# Crystals that contain silver: matching a target density

Which of 15 crystals that contain silver has a density of 12.133 g/cm³, within 0.300 g/cm³? Each candidate is calculated in turn. The calculations use rev-vdW-DF2 in VASP 6.6.1.

For all candidates, the mean atomic mass is known in advance. The values follow.

```
candidate	structure	mean atomic mass (u)
AgCNO	P2_1/m	37
AgWP2Se6	C2	83
InAg2Au	P4/mmm	132
Li7AgO4	Cm	18
Ag4NCl	P-6m2	80
Cu2AgAu	I4/mmm	108
In2CuAg	P4mm	100
Al2CuAg	P2/m	56
AlAgSb2S5	P3m1	60
LaAgNCl	R3m	74
HfAg2MoF12	Cmmm	45
CuAg2Ru	P3m1	95
Co3Ag2F8	R-3m	42
AgBS2	Pmc2_1	46
Ag2ICl	Amm2	95
```

Earlier results cover crystals that contain silver. In them, a higher density usually accompanies a higher mean atomic mass. That trend guides which candidate comes next. Co3Ag2F8 is calculated first. Its density is 4.914 g/cm³. The result is too low. Next comes InAg2Au, with a higher mean atomic mass of 132 u. Its value is 11.907 g/cm³. The match is found. The search ends here, after two runs.